Which of the crystals of space group P-3m1 that contain carbon has the Fermi velocity we want?

In this exercise I search 9 crystals of space group P-3m1 that contain carbon for a Fermi velocity of 2.96 ×10⁵ m/s, within 0.20 ×10⁵ m/s, calculating one candidate at a time with PBE in GPAW 26.7.0. The mean atomic mass is known for all candidates. The table below shows it.

```
candidate	mean atomic mass (u)
TaNbC2	74.47
Sc2C	33.97
V2C	37.96
Nb2C	65.94
Ti2CN	30.44
HfTaC2	95.87
TaMoC2	75.23
Mo2C	67.97
WMoC2	75.95
```

Among crystals of space group P-3m1 that contain carbon, earlier results show that a higher mean atomic mass mostly comes with a higher Fermi velocity. So I use the mean atomic mass to decide which candidate to try.

1. My first calculation is for Sc2C, which gives 2.10 ×10⁵ m/s.
2. Since the value is too low, I move to V2C, whose mean atomic mass is higher at 37.96 u. The result is 2.11 ×10⁵ m/s.
3. This is too low, so I take a crystal with a higher mean atomic mass next: Mo2C, whose mean atomic mass is 67.97 u. It gives 6.08 ×10⁵ m/s.
4. This is too high, so I take a crystal with a lower mean atomic mass next: Nb2C, whose mean atomic mass is 65.94 u. It gives 2.87 ×10⁵ m/s.

So this crystal is the one I wanted, and I stop here.